For 14 crystals of space group P-3m1, the aim is to find one with a mean nearest-neighbour distance of 2.811 Å (tolerance 0.040 Å). The mean nearest-neighbour distance was obtained one candidate at a time, using PBE+D3(BJ) in CP2K. The mean atomic mass is already known for every candidate and is listed below.

| candidate | mean atomic mass (u) |
|---|---|
| CdAu2GeO4 | 80 |
| Zn2CdSb2 | 97 |
| Bi2O3 | 93 |
| Sb2O3 | 58 |
| Li2AgHF2 | 27 |
| SrZn2P2 | 56 |
| MgB2H8 | 5 |
| Bi3Te2S | 152 |
| Al3Ag2 | 59 |
| BaCd2P2 | 85 |
| As2O3 | 40 |
| BaCd2Sb2 | 121 |
| BaAg2S2 | 83 |
| In2SeS2 | 75 |

Since earlier results for crystals of space group P-3m1 show that a larger mean nearest-neighbour distance is mostly found together with a higher mean atomic mass, the candidates were chosen accordingly.

The first candidate is Al3Ag2, for which a mean nearest-neighbour distance of 2.581 Å is obtained.

As the result is below the target, CdAu2GeO4 was chosen next for its higher mean atomic mass (80 u). This gives 2.200 Å.

With CdAu2GeO4, the value moved away from the target, which the rule of thumb did not predict. Mean atomic mass therefore does not account for everything, and more candidates are tried. As the result is below the target, BaCd2Sb2 was chosen next for its higher mean atomic mass (121 u). This gives 3.019 Å.

A straight line through the last two results puts the target at a mean atomic mass of about 111 u. Of the remaining candidates, Zn2CdSb2 comes nearest (97 u), and it gives 2.799 Å.

The search therefore stops here, since this is the crystal that was sought.